Adjusting the biaxial strain in the (0001) plane to set the elastic constant C12 of AlInAs2 (R3m)

We look for the biaxial strain in the (0001) plane that brings the elastic constant C12 of AlInAs2 (R3m) to 44.1 GPa, with a tolerance of 0.9 GPa. The calculations use PBEsol as implemented in Quantum ESPRESSO. Runs can be carried out at -1, 0, +1 and +2 % but not in between or beyond these settings.

Our first run is at 0 % and gives 41.6 GPa. The value is below the target. One run alone cannot tell us the direction, so we try +1 % next and obtain 37.3 GPa. A linear estimate through the two most recent results points to about -0.6 %. At -1 %, the nearest setting available, we get 46.0 GPa. The search ends without a setting that meets the tolerance. The target of 44.1 GPa lies between the results for -1 % and 0 %, two neighbouring settings, but neither is close enough. The nearer of the two is -1 %, with 46.0 GPa, and a straight line between the two results reaches the target at about -0.6 %.